For SiGe (Pmma) I looked for the biaxial strain in the (100) plane that gives a volume per atom of 22.481 Å³, accepting a deviation of up to 0.070 Å³. The calculations were done with MACE-MPA-0 in MACE 0.3.16. I can run the calculation at -2.4, -1.2, 0, +1.2 and +2.4 % and at no other setting.

At 0 % the result is 21.688 Å³. It is known that stretching a crystal usually gives it more volume. The value I have is too low, so I stepped to +2.4 % on the appropriate side and obtained 22.444 Å³. That is within tolerance, so I stopped there.